### Screening of crystals of space group P-4m2 that contain silicon for a target elastic constant C33

Among 13 crystals of space group P-4m2 that contain silicon, one with an elastic constant C33 of 121.0 GPa, within 9.0 GPa, was sought. The elastic constant C33 was calculated for one candidate at a time with UPET 0.3.1 at the PET-OMAD-S level. The mean nearest-neighbour distance of each candidate is known from earlier calculations and is listed below.

```
candidate   mean nearest-neighbour distance (Å)
Zr2ZnCuSi4                               2.5692
SiGe2C                                   2.1387
SiC3                                     1.6848
Si3C                                     2.0521
Sc2ZnCuSi4                               2.5787
HfSiGe2                                  2.4553
HfSiC2                                   1.9885
Ti2ZnCuSi4                               2.5240
VSi5C6                                   1.8935
Ti2Pt2SiGe                               2.5371
SiGe3                                    2.4159
Si3Ge                                    2.3658
Hf2ZnCuSi4                               2.5619
```

Since, for crystals of space group P-4m2 that contain silicon, a larger mean nearest-neighbour distance has mostly been accompanied by a lower elastic constant C33 in earlier results, candidates are chosen with this in view.

1. SiGe2C was calculated first, yielding an elastic constant C33 of 187.5 GPa.
2. Since the last result was too high, a candidate with a larger mean nearest-neighbour distance was taken. For Si3Ge (2.3658 Å), 128.2 GPa was obtained.

This crystal meets the tolerance and is recorded as the result of the search, which required two runs.